To find an in-plane Young's modulus of 16.42 N/m, within 3.00 N/m, among 12 single layers, we evaluate the candidates one at a time with r2SCAN in the unnamed plane-wave code.

For each candidate, earlier calculations already provide the mean nearest-neighbour distance. The following table summarises these values.

\begin{tabular}{lr}
\hline
candidate & mean nearest-neighbour distance (Å) \\
\hline
SnS2 & 2.5746 \\
Bi2Se3 & 2.7709 \\
WS2 & 2.4096 \\
HfTiTe4 & 2.8142 \\
GaSe & 2.4506 \\
HfTiS4 & 2.4607 \\
MnPTe3 & 2.5038 \\
ZrS3 & 2.3387 \\
TiS3 & 2.2449 \\
HfTiSe4 & 2.5938 \\
PbI2 & 3.2557 \\
GaTe & 2.5533 \\
\hline
\end{tabular}

For single layers, earlier results link a larger mean nearest-neighbour distance to a lower in-plane Young's modulus in most cases, and the search relies on this link.

1. The search starts with GaTe, whose in-plane Young's modulus comes out at 63.45 N/m.
2. To bring the result down, the next candidate is HfTiTe4, whose mean nearest-neighbour distance of 2.8142 Å is larger. It gives 47.52 N/m.
3. Too high, so we pick a crystal with a larger mean nearest-neighbour distance. The choice is PbI2, at 3.2557 Å, which gives 14.63 N/m.

This crystal fits the target of 16.42 N/m, and the search concludes after three runs in total.